We determine the biaxial strain in the (110) plane at which the mean nearest-neighbour distance of LuRu3C (Pm-3m) reaches 2.206 Å within 0.002 Å, using r2SCAN calculations in the unnamed plane-wave code. Calculations are available only at the following settings: -2.4, -1.2, 0, +1.2 and +2.4 %.

At 0 %, the initial calculation yields 2.223 Å. It is known that stretching a crystal usually moves its atoms apart. As the value so far is too high, the search moves to -2.4 %, which gives 2.187 Å. Taking the last two results as linear gives about -1.1 % for the target. The nearest available setting is -1.2 %, with 2.205 Å. This meets the target of 2.206 Å within tolerance, and the search stops.